**Data for crystals of space group Cm that contain antimony: locating a given formation energy**

This section records a search among 11 crystals of space group Cm that contain antimony for one with a formation energy of -0.123 eV/atom, with a tolerance of 0.008 eV/atom. Candidates are calculated one after another with SevenNet-l3i5 using SevenNet.

Values of the volume per atom for all candidates, obtained in earlier calculations, are collected in the table below.

| candidate | volume per atom (Å³) |
|---|---|
| AlIn4Sb5 | 35.2 |
| Al7SbAs2P4 | 22.7 |
| Ga5InSb3P3 | 25.7 |
| Ga7SbAs2P4 | 22.7 |
| In3Sb2As | 34.2 |
| Ga2In3Sb3As2 | 31.0 |
| In7SbAs2P4 | 28.6 |
| Ga2In2SbP3 | 25.7 |
| Al3GaIn2Sb3As3 | 28.5 |
| Al6Sb3As2P | 26.5 |
| GaIn5Sb4AsP | 32.4 |

Earlier results for crystals of space group Cm that contain antimony show that those with a larger volume per atom mostly have a higher formation energy. This trend, which holds for crystals of space group Cm that contain antimony, guides the choice of candidates. The first calculation, for Al7SbAs2P4, yields -0.511 eV/atom. Since the result falls short of the target, AlIn4Sb5 is chosen next for its larger volume per atom of 35.2 Å³. Its value is -0.126 eV/atom. This crystal matches the target within the tolerance and is the one sought.